A wanted band gap sought among crystals that contain caesium

Which of 11 crystals that contain caesium has a band gap of 2.373 eV, within 0.200 eV, is determined with HSE06@PBE in GPAW 26.7.0, the band gap being calculated for one candidate at a time. Structures relaxed previously with PBEsol were used for these calculations.

Known values of the mean atomic mass are given for all candidates in the following table.

```
candidate           mean atomic mass (u)
CsSb4F13 (I-4)                     48.16
Cs2Se3 (Cmc2_1)                   100.55
CsRbCa2I6 (P4/mmm)                105.99
CsSr2AsCl2 (P-6m2)                 75.66
Cs4Au6S5 (P31m)                   124.92
Cs2SnI3Br3 (Fmm2)                 111.66
CsKCl2 (R-3m)                      60.73
CsAuBr3 (I4/mmm)                  113.92
Cs2SnCl6 (Fm-3m)                   66.36
Cs4PdPtC4 (P-3m1)                  88.12
Cs3TaNb2O9 (Cmmm)                  60.63
```

Earlier results for crystals that contain caesium show that a higher mean atomic mass mostly goes with a smaller band gap. This is used to guide the choice.

The search starts with CsKCl2, giving 6.343 eV.

The value lies above the target. The next candidate, CsAuBr3, has a higher mean atomic mass (113.92 u) and yields 0.768 eV.

From a linear estimate through the last two results, the target corresponds to a mean atomic mass of about 98.61 u. The closest remaining candidate is Cs2Se3, with 100.55 u, which yields 1.473 eV.

A straight line through the last two results places the target at a mean atomic mass of about 83.48 u. Of the remaining candidates, Cs4PdPtC4 comes nearest (88.12 u) and gives 2.384 eV.

The target value of 2.373 eV is reached with this crystal, after four runs in total.